Which strain along [0001] under uniaxial stress gives CdHgSeS (P3m1) the wanted density

The question here is which strain along [0001] under uniaxial stress brings the density of CdHgSeS (P3m1) to 6.729 g/cm³, within 0.005 g/cm³. I ran Stillinger-Weber in LAMMPS 22 Jul 2025 to find it. The available runs cover -1.6, -0.8, 0, +0.8 and +1.6 % and nothing in between.

At 0 % the result is 6.677 g/cm³. With the value too low, I used what is known from physics: stretching a crystal usually lowers its density. That pointed me to −0.8 %, and the run gave 6.702 g/cm³.

From a straight line through the last two runs I expect the target near −1.66 %, so I go to −1.6 %, the closest available. The result is 6.728 g/cm³. That is within the tolerance, so I ended the search here after three runs.